There are 10 films with (11-20) faces to choose from. We want one with an electron affinity of 2.811 eV, give or take 0.050 eV. Each candidate is calculated in turn with PBE in VASP.

Earlier calculations supply one number per candidate: its band gap. The table gives these numbers.

```
candidate         crystal structure             film  band gap (eV)
CdPbTe2(11-20)                 R-3m            9.0 Å          0.754
Sc2SeC(11-20)                  P3m1            5.7 Å          0.948
GaInSbP(11-20)                  R3m            8.6 Å          0.848
TiSiC2(11-20)                  P3m1            4.9 Å          0.388
Y2SeO2(11-20)                 P-3m1            3.8 Å          2.328
AlGaPN(11-20)                   R3m            7.0 Å          0.695
MgZnCdTe3(11-20)               P3m1            4.5 Å          2.317
Na3Ag2Cl5(11-20)               R-3m            6.1 Å          2.450
Ge(11-20)                  P6_3/mmc  4.1 Å, H-capped          2.649
Al4GaAs4P(11-20)                R3m            8.0 Å          1.169
```

The choice follows a trend seen in earlier results for films with (11-20) faces. In these crystals, the electron affinity mostly falls as the band gap rises. A larger band gap usually means a smaller electron affinity.

The first candidate is GaInSbP(11-20). Its electron affinity comes out at 3.949 eV.

That is too high. So the next crystal should have a larger band gap. We pick MgZnCdTe3(11-20), with 2.317 eV. It gives 3.265 eV.

To bring the value down, we need a larger band gap. Ge(11-20) has 2.649 eV and gives 2.737 eV.

Fitting a straight line to the last two results gives a band gap of about 2.602 eV. So Na3Ag2Cl5(11-20) is next, at 2.450 eV. Its result is 2.869 eV.

So the search comes up empty. The wanted band gap should sit between 2.450 eV and 2.649 eV. That follows from the results so far and from the rule that guided the search. But none of the remaining candidates lies in that range. The closest was Na3Ag2Cl5(11-20), with 2.869 eV.